At which share of Bi replaced by Sb does NiBi (NiAs type) reach a volume per atom of 19.813 Å³, within 0.100 Å³? Runs with SevenNet-l3i5 in SevenNet answer this. The available settings are 0, 16.7, 50, 83.3 and 100 %, and no others can be run.

Run 1: 83.3 %, result 17.887 Å³. The value falls short of the target. A probe at 16.7 % returns 19.370 Å³. Right direction, not far enough. Next run at 0 %: 19.759 Å³. This result is close enough to 19.813 Å³, and the search ends.